Picking one of the crystals of two elements by its Debye temperature

Which of 13 crystals of two elements has a Debye temperature of 245.1 K, within 40.0 K? To find out, we calculate the Debye temperature for one candidate after another with PW91 in VASP.

The table below collects the mean nearest-neighbour distance for every candidate, taken from earlier calculations.

| candidate | structure | mean nearest-neighbour distance (Å) |
|---|---|---|
| AlAs | wurtzite | 2.48 |
| AlN | NiAs type | 2.05 |
| SiGe | zinc blende | 2.43 |
| ZrN | rock salt | 2.30 |
| Bi5Sb3 | R3m | 3.05 |
| SiC | zinc blende | 1.90 |
| SiGe | wurtzite | 2.43 |
| SiGe5 | P-3m1 | 2.46 |
| InN | rock salt | 2.35 |
| AuPt | P4/mmm | 2.85 |
| GeSe | R3m | 2.68 |
| SiC | rock salt | 2.03 |
| Ni3Si | Cu3Au type | 2.48 |

For crystals of two elements, earlier results suggest that the mean nearest-neighbour distance and the Debye temperature mostly move in opposite directions, so those with a larger mean nearest-neighbour distance tend to have a lower Debye temperature. This guides the choice.

Starting with AlN, the Debye temperature is 1071.8 K.

Because the result is too high, we choose AuPt next, whose mean nearest-neighbour distance of 2.85 Å is larger. Its value is 167.9 K.

Fitting a straight line through the two most recent results gives a mean nearest-neighbour distance of about 2.78 Å, and the nearest remaining candidate, GeSe at 2.68 Å, yields 248.4 K.

That matches the target of 245.1 K closely enough, and this crystal is the one the search was after.